## A target volume per atom for TaWTe2Se2 (P-6m2) and the strain along [1-100] under uniaxial stress that yields it

This search concerns TaWTe2Se2 (P-6m2). We want its volume per atom to come to 24.51 Å³, within 0.02 Å³, by choosing the strain along [1-100] under uniaxial stress. Each setting is calculated with optB88-vdW in CP2K 2026.2. Settings in between cannot be run. The allowed settings are -3, -2, -1 and 0 %.

We begin with 0 %. This gives 24.93 Å³.

So far the result is too high. Since stretching a crystal usually gives it more volume, we move to -2 %. The result is 24.66 Å³.

A straight line through the last two runs reaches the target at about -3.1 %. The nearest available setting is -3 %. It gives 24.52 Å³.

The value lies within the tolerance. We stop after three runs.